### Finding the thickness of a hydrogen-capped film with (111) faces that gives Ge (diamond) the wanted minimum direct gap

Question: at which thickness of a hydrogen-capped film with (111) faces does Ge (diamond) reach a minimum direct gap of 0.371 eV, to within 0.020 eV? The answer comes from PBE+D3(BJ) calculations run in VASP. For the structures, we relied on a prior relaxation with PBEsol. Keep in mind that results exist only at 6.6, 9.8, 13.1 and 16.4 Å.

The first run, at 16.4 Å, gives 0.309 eV.

At the end of the range, the first run gave a value that is too low. That leaves settings on one side only. Next is 9.8 Å, which gives 0.481 eV.

The runs at 9.8 Å and 16.4 Å fall on either side of the target, so we pick 13.1 Å between them. The result is 0.377 eV.

That counts as a match for the target, and the search ends here after three runs.